# Selection of crystals that contain nitrogen with a given elastic constant C11

Among 8 crystals that contain nitrogen, a crystal with an elastic constant C11 within 10.0 GPa of 210.4 GPa is sought. Each candidate is calculated in turn with PBE, using SIESTA 5.4.2. Values of the formation energy for all candidates were available from earlier calculations and are collected below.

| candidate | formation energy (eV/atom) |
|---|---|
| YInN2 (R-3m) | −0.91 |
| HfNF (half-Heusler) | −2.57 |
| YScAlN3 (P3m1) | −1.68 |
| ScAlN2 (P4/mmm) | −1.61 |
| LiRuN (P6_3mc) | −0.24 |
| InN (wurtzite) | −0.03 |
| TaN (WC type) | −1.35 |
| HfN (rock salt) | −1.90 |

The choice is guided by earlier results for crystals that contain nitrogen, in which a higher formation energy mostly coincides with a lower elastic constant C11.

The first candidate is HfN, with an elastic constant C11 of 580.6 GPa.

Above the target, the search moves to a higher formation energy and takes InN (−0.03 eV/atom). This gives 183.0 GPa.

A straight line through the last two results puts the target at a formation energy of about −0.16 eV/atom. Of the remaining candidates, LiRuN comes nearest (−0.24 eV/atom) and gives 259.0 GPa.

After three runs, the search was closed without finding the sought crystal. The results indicate that a match requires formation energy from −0.24 eV/atom to −0.03 eV/atom. None of the candidates not yet computed lies within these bounds. The best result was 183.0 GPa, obtained for InN.